For SiC (zinc blende), the strain along [110] under uniaxial stress is sought at which the minimum direct gap equals 5.684 eV, with a tolerance of 0.010 eV. The values are obtained from calculations with HSE06@PBE in GPAW. The atomic positions and cell shapes were taken from earlier relaxations carried out with PBEsol. Only the settings 0, +1, +2 and +3 % are accessible to calculation.

The search begins at 0 %, where the result is 5.768 eV.
Because the initial run employed an extreme setting and its result exceeded the target, the search can continue in one direction only. The setting +2 % is taken next and yields 5.590 eV.
Drawing a straight line through the two most recent runs gives an estimate of about +0.9 %. Of the available settings, +1 % lies nearest, and the run there gives 5.681 eV.
With this result the target of 5.684 eV is met within the tolerance, and the search is complete.